The aim here is to identify, among 9 crystals that contain hydrogen, a crystal whose shear modulus equals 84 GPa within 3 GPa. Candidates are calculated one after another with PBE in the unnamed plane-wave code.

Previous calculations supply the following values of the volume per atom for the candidates.

```
candidate     structure  volume per atom (Å³)
InHO2            Pmn2_1                  10.4
GaHO2              Pnma                   8.5
AlHO2            Pmn2_1                   7.3
GaHO2            Pmn2_1                   8.2
Na3LiH8Cl4O4       C2/m                  13.8
CrH2           fluorite                   5.8
NdHS             P4/nmm                  16.6
RbPH2O4          P2_1/c                  14.2
YHO                Fddd                  14.2
```

In earlier results for crystals that contain hydrogen, the volume per atom and the shear modulus mostly move in opposite directions, those with a larger volume per atom having a lower shear modulus. This serves as a guide to the choice.

For AlHO2, the first candidate, the calculation yields 130 GPa. To lower the result, the search moves to a larger volume per atom, selecting InHO2 (10.4 Å³). The value obtained is 60 GPa. A straight line through the preceding two results meets the target at a volume per atom of approximately 9.3 Å³. The candidate closest to this is GaHO2 (Pnma), with 8.5 Å³, and it yields 72 GPa. Since the value falls short of the target, the next candidate should have a smaller volume per atom. The choice falls on GaHO2 (Pmn2_1) (8.2 Å³), which gives 85 GPa. This crystal is therefore the one sought, and the search ends.